A minimum direct gap of 1.923 eV, within 0.100 eV, is sought among 9 crystals of three elements, calculating the candidates one by one with PBE0 in PySCF 2.15.1. All structures used here had previously been relaxed with PBE.

The candidates and their known mean atomic mass are these:

```
candidate                  mean atomic mass (u)
Pb2TeSe (P3m1)                            155.2
Al3InN4 (P-43m)                            31.5
Si2TeS3 (C2)                               46.7
GaAlAs2 (P-4m2)                            61.6
K3BrCl2 (Immm)                             44.7
GaAlN2 (P3m1)                              31.2
ScInN2 (P-4m2)                             46.9
BaTiO3 (cubic perovskite)                  46.6
YGaSb2 (P3m1)                             100.5
```

The choice is guided by earlier results for crystals of three elements, in which the minimum direct gap is mostly smaller where the mean atomic mass is higher.

1. The calculation for Si2TeS3, taken first, yields 3.699 eV.
2. Since the result lies above the target, the next candidate should have a higher mean atomic mass. The choice is YGaSb2 (100.5 u), giving 1.306 eV.
3. The result is too low, which points to a lower mean atomic mass. The next candidate is therefore GaAlAs2, with a mean atomic mass of 61.6 u, and it gives 2.226 eV.

No untried candidate has a mean atomic mass between 61.6 u and 100.5 u, the interval indicated by the results and by the rule guiding the search. The search therefore stops, with the 2.226 eV of GaAlAs2 as the nearest result.